The share of K replaced by Na required for the formation energy of KAu2 (P6_3/mmc) to reach -0.313 eV/atom, within a tolerance of 0.002 eV/atom, is located by a series of PBE runs in GPAW. Calculations were restricted to 0, 25, 50, 75 and 100 %.

The search is started at 50 %, where -0.322 eV/atom is obtained. As this value lies below the target and the direction of change is not yet known, a second run is performed at 0 %, giving -0.313 eV/atom. The target of -0.313 eV/atom is thus met within the tolerance, and no further runs were required.